Among 13 films that contain germanium, we look for an ionisation energy of 1.057 eV, allowing 0.100 eV. Candidates are calculated one after another with LDA in SIESTA. The geometries used here come from earlier relaxations with r2SCAN.

The table below lists the band gap for every candidate, taken from earlier calculations.

| candidate | crystal structure | film | band gap (eV) |
|---|---|---|---|
| LiGe2N3(110) | Cmc2_1 | 14.3 Å | 2.578 |
| Ge2SnO6(001) | C2/c | 10.6 Å | 1.069 |
| Al4GeO8(001) | C2/m | 22.7 Å | 2.049 |
| Sc2GeTe3Se(010) | Imm2 | 11.6 Å | 0.412 |
| Ge3N4(0001) | P6_3/m | 7.7 Å | 0.777 |
| HfGeN2O(010) | Cc | 12.3 Å | 1.960 |
| Ca2Ge(010) | Pnma | 4.8 Å | 0.309 |
| Ge2N2O(110) | Cmc2_1 | 14.8 Å | 2.111 |
| SiGe(10-10) | wurtzite | 10.2 Å, H-capped | 0.835 |
| MgSc2GeO6(010) | P2_1/c | 10.6 Å | 3.041 |
| GeSnSb2Te5(010) | Cm | 12.4 Å | 0.564 |
| Ge4SnTe4Se(11-20) | R3m | 8.4 Å | 0.759 |
| GeO2(101) | rutile | 7.3 Å | 1.795 |

Earlier results for films that contain germanium show that those with a larger band gap mostly have a higher ionisation energy, which guides our choice among them. The first result, for Al4GeO8(001), is 6.917 eV. To bring the value down, the search moves to a smaller band gap and takes Ca2Ge(010) (0.309 eV), which gives 1.125 eV. With this result the crystal meets the target of 1.057 eV, and we stop after two runs.